Which of 8 films that contain fluorine comes to an ionisation energy of 2.30 eV, within 0.20 eV, was determined through successive PBEsol calculations in the unnamed code, one candidate per run. Earlier calculations give the band gap for each candidate, as shown below.

| candidate | crystal structure | film | band gap (eV) |
|---|---|---|---|
| LaOF(0001) | R-3m | 13.4 Å | 4.0 |
| K2SiF6(110) | Fm-3m | 11.4 Å | 7.0 |
| Sr4Ca6S5F10(11-20) | – | 10 Å, Sr at the surface | 2.8 |
| BaSrF4(110) | – | 8 Å, Ba at the surface | 5.5 |
| LiF(110) | rock salt | 4.3 Å | 5.8 |
| InF3(11-20) | R-3c | 8.1 Å | 3.1 |
| K2NaAlF6(110) | Fm-3m | 5.7 Å | 5.5 |
| Ca2SF2(10-11) | P-3m1 | 9.0 Å | 1.1 |

The choice was guided by earlier results for films that contain fluorine, in which a larger band gap usually accompanied a higher ionisation energy.

The search begins with K2NaAlF6(110), which gives 7.34 eV. As the value is above the target, Ca2SF2(10-11) is chosen next for its smaller band gap of 1.1 eV, and it gives 2.31 eV. The calculation for Ca2SF2(10-11) yields 2.31 eV, in agreement with the target of 2.30 eV.